Using r2SCAN in VASP, the volume per atom is calculated for candidates from a set of 11 crystals that contain bismuth, one after another, until one reaches 28.6 Å³ within 0.6 Å³. Each candidate's mean atomic mass is known beforehand and appears in the following table.

```
candidate	mean atomic mass (u)
Li3Bi (P6_3/mmc)	57.4
AlBiAsP (P3m1)	85.5
MgInBi (P4/nmm)	116.0
SrSnBi2 (I4/mmm)	156.1
Cs2AgBiF6 (Fm-3m)	69.7
Bi4Se4I3Cl (Pm)	130.7
AlInBiP (Pmm2)	95.4
Na3Bi (Fm-3m)	69.5
La4BiSbO4 (P4/mmm)	95.0
KPbBi (Imma)	151.8
LaIn4Bi3O12 (Pm)	70.9
```

Among crystals that contain bismuth, a higher mean atomic mass has mostly gone with a larger volume per atom in earlier results, and the search makes use of this.

The first candidate is KPbBi, whose volume per atom comes out as 35.9 Å³.

Because the last result is too high, the search moves to a crystal with a lower mean atomic mass, namely MgInBi (116.0 u). The result is 28.7 Å³.

This crystal meets the target of 28.6 Å³ within the tolerance, and the search ends after two runs.